**Target minimum direct gap of ZrHfO4 (P-3m1): scan in shear strain between [1-100] and [11-20]**

Calculations with SIESTA at the PBE level are used to find the shear strain between [1-100] and [11-20] at which ZrHfO4 (P-3m1) has a minimum direct gap of 4.205 eV ± 0.020 eV. Crystal structures were relaxed with PBE+D3(BJ) before these calculations. Calculations are available only at 0, +2.25, +4.5 and +6.75 %.

The first run, at +4.5 %, gives 4.165 eV. Below target, direction unknown. Next run at 0 %: 4.371 eV. The results at 0 % and +4.5 % enclose the target. A run at +2.25 %, between the two, gives 4.276 eV. The target 4.205 eV is bracketed but not met. The results for +2.25 % and +4.5 %, two neighbouring settings, both miss the tolerance. +4.5 % is the closer of the two, with 4.165 eV. A linear fit through both results meets 4.205 eV at about +3.7 %.